At what biaxial strain in the (0001) plane does the density of Zn2CdS3 (P3m1) come to 4.43 g/cm³, within a tolerance of 0.01 g/cm³? This is settled by calculations at the PBEsol level in VASP. Calculations are, however, available only at -1.6, -0.8, 0, +0.8 and +1.6 %, so the answer must be drawn from these settings alone.

At 0 %, the calculation yields 4.47 g/cm³. Because stretching a crystal usually lowers its density, a value that is too high indicates which side of the range to explore. The next run, at +1.6 %, yields 4.38 g/cm³. On a linear estimate, the target should be met at approximately +0.71 %. The closest setting on offer is +0.8 %, and there the result is 4.43 g/cm³. After three runs, the setting +0.8 % yields 4.43 g/cm³, which satisfies the target of 4.43 g/cm³.